We look for a net spin moment per atom of 0.781 μB, within 0.050 μB, among 14 films that contain chromium. The candidates are calculated one after the other with PBEsol, run in the unnamed plane-wave code.

The mean nearest-neighbour distance of each candidate has been calculated before. These results are collected below.

| candidate | crystal structure | film | mean nearest-neighbour distance (Å) |
|---|---|---|---|
| Ti3V10Cr2C10(11-20) | – | 7 Å, Cr at the surface | 1.9565 |
| CrF3(10-10) | R-3c | 7.1 Å | 1.8333 |
| NaCr2Ag3O4(10-10) | – | 10 Å, Na at the surface | 2.0326 |
| CrB2(10-11) | P6/mmm | 7.7 Å | 1.8344 |
| TaCrN2(010) | Cm | 6.2 Å | 1.9323 |
| Cr3Te4(110) | C2/m | 3.7 Å | 2.6012 |
| Cr2Te3(11-20) | R-3 | 6.8 Å | 2.6236 |
| LuCrO3(100) | Pnma | 5.5 Å | 1.9363 |
| CrTe(11-20) | NiAs type | 8.1 Å | 2.6932 |
| CrAg2O2(10-10) | P-3m1 | 7.6 Å | 2.0337 |
| Ti2Cr2Sb3As(10-10) | – | 14 Å, As at the surface | 2.6436 |
| ZrTi3CrN5(110) | I4mm | 4.3 Å | 2.0347 |
| TiCrCN(11-20) | R3m | 8.9 Å | 1.9138 |
| NaCrSe2(11-20) | R-3m | 7.4 Å | 2.5447 |

Earlier results for films that contain chromium show that those with a larger mean nearest-neighbour distance mostly have a larger net spin moment per atom. We use this to guide the choice. Our first calculation is for Cr3Te4(110). The net spin moment per atom is 1.429 μB. That is too high, so next we pick a crystal with a smaller mean nearest-neighbour distance: ZrTi3CrN5(110), at 2.0347 Å. It gives 0.171 μB. The result falls short of the target. So we look for a larger mean nearest-neighbour distance and take NaCrSe2(11-20), with 2.5447 Å. Its result is 0.750 μB. That value is near enough to the target, and we stop here with this crystal.